The biaxial strain in the (001) plane at which the Drude plasma energy of ZrN (rock salt) reaches 8.93 eV within 0.02 eV is sought. It is determined by r2SCAN calculations with the unnamed code. Results can be obtained at 0, +1.2, +2.4 and +3.6 % and at no intermediate or additional settings.

The first run, at +1.2 %, gives 8.76 eV. Since the result is too low and one run does not show the direction, +3.6 % is tried next. The result is 8.49 eV. A straight line through the last two runs reaches the target at about -0.3 %. The nearest available setting is 0 %, which gives 8.92 eV. This result lies within the tolerance of the target value, so no further runs were made.